# Mn2CoIrGe2 (P-6m2): adjusting biaxial strain in the (0001) plane to reach a given density

At what biaxial strain in the (0001) plane does the density of Mn2CoIrGe2 (P-6m2) reach 10.02 g/cm³, within 0.02 g/cm³? We answer this with MACE-MPA-0 calculations in MACE 0.3.16. The settings open to us are limited to -1, 0, +1 and +2 %.

The run at 0 % comes out at 10.28 g/cm³.

The value so far is too high. Since stretching a crystal usually lowers its density, the next run uses +2 %, which gives 10.03 g/cm³.

This is close enough to 10.02 g/cm³, and the search ends after two runs.